## Matching a wanted Young's modulus within crystals that contain indium

Among 8 crystals that contain indium, the workflow searches for one with a Young's modulus of 42.59 GPa within 1.00 GPa. The Young's modulus is obtained from PET-OMat-S calculations in UPET 0.3.1, one candidate at a time. For each candidate, the volume per atom is already known from previous calculations and is listed below.

| candidate | structure | volume per atom (Å³) |
|---|---|---|
| Ga2InSb3 | I-4m2 | 32.14 |
| GaIn3Bi2Sb2 | Cm | 36.66 |
| AlGa3InSb5 | Pm | 31.34 |
| AlGaInAs3 | Pmm2 | 25.56 |
| Ga4In2As3P3 | Cm | 24.05 |
| AlInPt | half-Heusler | 20.12 |
| Sc7InN8 | C2/m | 11.71 |
| In2AsP | I-42d | 27.99 |

Previous results for crystals that contain indium point to a common trend, in which candidates with a larger volume per atom mostly have a lower Young's modulus. This trend is used to pick the next candidate.

The first candidate is Ga4In2As3P3, with a calculated Young's modulus of 91.43 GPa. Since the value is too high, a candidate with a larger volume per atom is chosen next. This is In2AsP, whose volume per atom is 27.99 Å³, and its result is 73.35 GPa. The last two results, joined by a straight line, meet the target at a volume per atom of about 34.69 Å³. Of the remaining crystals, GaIn3Bi2Sb2 (36.66 Å³) is closest. It gives 42.19 GPa. With this result inside the tolerance, the crystal is identified, and the workflow stops after three runs.